# Setting the share of Zr replaced by Sc for a target density in ZrRu (CsCl type)

The task is to find the share of Zr replaced by Sc at which ZrRu (CsCl type) has a density of 7.70 g/cm³, within 0.09 g/cm³. Calculations with PBEsol, run in Quantum ESPRESSO, provide the answer. The available runs cover 0, 25, 50, 75 and 100 % and nothing in between.

The search opens at 50 %, where the result is 8.60 g/cm³. The value is above the target. One point gives no direction, so we try 0 % next and get 9.47 g/cm³.

That step went the wrong way, so the next run lies on the other side, at 100 %. It gives 7.65 g/cm³. The value meets the target of 7.70 g/cm³ within the tolerance. The search is complete after three runs.